### Screening crystals of four elements for a prescribed estimated Vickers hardness

We search 12 crystals of four elements for an estimated Vickers hardness of 4.33 GPa, allowing a tolerance of 0.10 GPa. Each candidate is treated individually with CP2K 2026.2 at the LDA level. For each candidate, the mean nearest-neighbour distance has been determined in earlier calculations. These values are collected below.

```
candidate	mean nearest-neighbour distance (Å)
Al2InP2N (I-4m2)	2.1873
In3AsPN (P3m1)	2.3617
AlIn4AsP4 (Imm2)	2.4909
AlIn2AsP2 (I-4m2)	2.4666
Al3BAs2P2 (Fmm2)	2.1597
AlInSbAs (P3m1)	2.5385
Al2Ga2SbP3 (Pm)	2.3794
Al3GaSb2As2 (Cmm2)	2.5072
AlGaInP3 (P3m1)	2.3674
AlGa2SbP2 (P3m1)	2.3844
Al2GaSb2P (P3m1)	2.4882
Al2InAsP2 (I-4m2)	2.4037
```

Earlier results for crystals of four elements show that those with a larger mean nearest-neighbour distance mostly have a lower estimated Vickers hardness. This tendency guides the choice of candidates.

The search starts with Al3GaSb2As2, which gives 5.63 GPa.

With the result too high, AlInSbAs is selected for its larger mean nearest-neighbour distance (2.5385 Å). Its calculated value is 4.37 GPa.

This identifies the crystal sought, and no further candidates need to be examined.